Which of 10 crystals that contain zinc has a band gap of 0.46 eV (tolerance 0.08 eV)? Candidates are evaluated sequentially with LDA in ABINIT 10.8.3. Geometries were taken from a preceding PBEsol relaxation. The mean atomic mass of each candidate is known beforehand and listed below.

\begin{tabular}{lr}
\hline
candidate & mean atomic mass (u) \\
\hline
Hf2ZnPd (Heusler) & 132.19 \\
MgZnO2 (Cm) & 30.42 \\
ZnPt3 (Cu3Au type) & 162.66 \\
ZnCd2Te3 (P3m1) & 112.17 \\
ZnCdTeSe (P3m1) & 96.09 \\
Zn3Se2S (P3m1) & 64.36 \\
MgZnO2 (R-3m) & 30.42 \\
MgZnGe2O4 (Pm) & 37.37 \\
ZnNiPt2 (P4/mmm) & 128.56 \\
ZnO (wurtzite) & 40.69 \\
\hline
\end{tabular}

Earlier results for crystals that contain zinc show that a higher mean atomic mass mostly accompanies a smaller band gap. This trend guides the choice of candidates. Starting with MgZnO2 (R-3m), the band gap is 2.65 eV. This is above the target, so the next candidate has a higher mean atomic mass: Hf2ZnPd, with a mean atomic mass of 132.19 u. It gives 0.00 eV. A linear estimate in mean atomic mass gives about 114.52 u. The best match left is ZnCd2Te3 (112.17 u), with 0.51 eV. The crystal therefore matches the target of 0.46 eV within tolerance, after three runs.